Goal: among 8 crystals of space group P6/mmm, one with a density of states near the Fermi level of 0.50 states/eV per atom, within 0.04 states/eV per atom. The density of states near the Fermi level is calculated per candidate with LDA in CP2K 2026.2. Before the calculations, each structure was relaxed using r2SCAN. Below, the candidates are listed with their known mean atomic mass.

```
candidate  mean atomic mass (u)
VB2                       24.19
Ti                        47.87
MoB2                      39.19
LaCu5                     76.11
TiB2                      23.16
ZrB2                      37.61
LaNi5                     72.06
LaCo5                     72.26
```

Earlier results for crystals of space group P6/mmm suggest a rule. Those with a higher mean atomic mass mostly show a higher density of states near the Fermi level, and this steers the choice.

1. For VB2, the first candidate, the calculation gives 0.41 states/eV per atom.
2. The value is too low. ZrB2, with a higher mean atomic mass of 37.61 u, comes next and gives 0.11 states/eV per atom.
3. The result for ZrB2 moved away from the target, against the rule of thumb. The mean atomic mass is therefore not all that counts, and the search goes on. Since the value is below the target, the next choice is Ti, whose mean atomic mass is higher at 47.87 u. The result is 1.03 states/eV per atom.
4. Drawing a straight line through the last two results gives a mean atomic mass of about 41.96 u for the target. Next, then, is MoB2 (39.19 u), with 0.49 states/eV per atom.

The target is met by MoB2, with 0.49 states/eV per atom. This took four runs.